For AlInP2 (P3m1), the aim is a density of 3.68 g/cm³, within 0.01 g/cm³. The biaxial strain in the (0001) plane is varied, and each setting is calculated with PBE in GPAW. Runs can be carried out at -4.5, -3, -1.5 and 0 %, and at no other setting.

The search begins at 0 %, which yields 3.60 g/cm³.
Because stretching a crystal usually lowers its density, the search can respond to a value that is too low in a definite way. It continues with -1.5 %. That run gives 3.68 g/cm³.
The target of 3.68 g/cm³ is thus met within the tolerance. The search ends after two runs.